## Which biaxial strain in the (100) plane gives Fe2C (Pnnm) the desired volume per atom

We ask at which biaxial strain in the (100) plane the volume per atom of Fe2C (Pnnm) reaches 9.092 Å³, within 0.020 Å³. PBEsol calculations in GPAW 26.7.0 answer this. Calculations are available only at -1.5, 0, +1.5 and +3 %.

At 0 %, the result is 9.230 Å³.

So far the value is too high. The next setting is -1.5 %, chosen because stretching a crystal usually gives it more volume. It gives 9.100 Å³. The tolerance is met, and the search ends here.